At what pressure does the minimum direct gap of BN (P6_3/mmc) reach 5.07 eV, within 0.01 eV? Calculations with r2SCAN+rVV10 in VASP 6.6.1 answer the question. The calculations could be run only at 0, 2, 4 and 8 GPa.

At 0 GPa, the first calculation yields 5.18 eV. Starting at one end of the range gave a value above the target. The search can now only go in one direction. It continues with 4 GPa. The result there is 5.01 eV. Following a straight line through the last two points leads to about 2.6 GPa. The nearest setting on offer is 2 GPa, and it yields 5.07 eV. That does it. The run at 2 GPa gives 5.07 eV, and the target is reached after three runs.